Here, 10 crystals of space group Imma are candidates. One of them should have a formation energy of −1.498 eV/atom, within 0.060 eV/atom. The candidates are calculated one by one with PBE+U, using VASP 6.6.1. For each candidate, the mean atomic mass is known in advance. The values are as follows.

| candidate | mean atomic mass (u) |
|---|---|
| Na2VCdF7 | 31.1 |
| GdCo3Si2 | 65.0 |
| MnZnAg2F7 | 42.6 |
| KAlNiF6 | 26.5 |
| Li2InNiF7 | 29.1 |
| LiHfCoO4 | 44.1 |
| AlTl2CoF7 | 57.1 |
| MnCo3Ge2O8 | 36.1 |
| AlCoAg2F7 | 39.5 |
| LiCoPbO4 | 48.2 |

Among crystals of space group Imma, a higher mean atomic mass has mostly been found together with a higher formation energy. The choice of candidates is guided by this. First, Na2VCdF7 is calculated. The result is −2.936 eV/atom. Too low a value is found. Next comes LiCoPbO4, whose mean atomic mass is higher, at 48.2 u. The result is −1.533 eV/atom. The target of −1.498 eV/atom is met by this crystal. The search stops here.